At which biaxial strain in the (001) plane does Al5CuWMo (P4/mmm) attain an in-plane stress of 2.55 GPa (tolerance 0.60 GPa)? This is addressed with PW91 calculations performed in VASP 6.6.1. Calculations are available only at the following settings: -1.6, -0.8, +0.8 and +1.6 %.

Starting at +1.6 %, the calculation returns 5.29 GPa. The current value is too high. Since more stretching needs more tensile stress, the next run uses +0.8 % and gives 2.75 GPa. This meets the target of 2.55 GPa within tolerance, and the search stops.